To find which of 12 crystals of space group R3m reaches a Debye temperature of 361 K (within 20 K), candidates were run one by one with SevenNet-l3i5+D3(BJ) in SevenNet 0.13.0. For guidance, the table gives the already known mean atomic mass of every candidate.

| candidate | mean atomic mass (u) |
|---|---|
| AlIn3Sb2P2 | 84.61 |
| Ga3In2SbAs4 | 86.03 |
| Ga3In2As4N | 75.25 |
| MgCd4O5 | 55.39 |
| Zn3Cd2Te5 | 105.90 |
| LuScO3 | 53.58 |
| ZnInTlO4 | 64.08 |
| Ti2Si3C5 | 24.00 |
| Si4SnC5 | 29.11 |
| Al3In2P5 | 46.55 |
| MgHgTeSe | 107.87 |
| Ga3In4As7 | 85.21 |

As earlier results for crystals of space group R3m show, a higher mean atomic mass usually means a lower Debye temperature. Candidates are chosen with this in mind.

Starting with Ga3In4As7 gives a Debye temperature of 239 K. The value is below target. A lower mean atomic mass should help, so Ga3In2As4N (mean atomic mass 75.25 u) was run next and gives 237 K. Ga3In2As4N goes against the rule of thumb, showing that mean atomic mass does not fully determine the result. Further candidates follow. Since the result falls short, MgCd4O5 is chosen for its lower mean atomic mass of 55.39 u. Result: 243 K. Next, Al3In2P5, picked for its lower mean atomic mass of 46.55 u because the last value was too low. It returns 370 K. That matches the target of 361 K, and the search ends after four runs.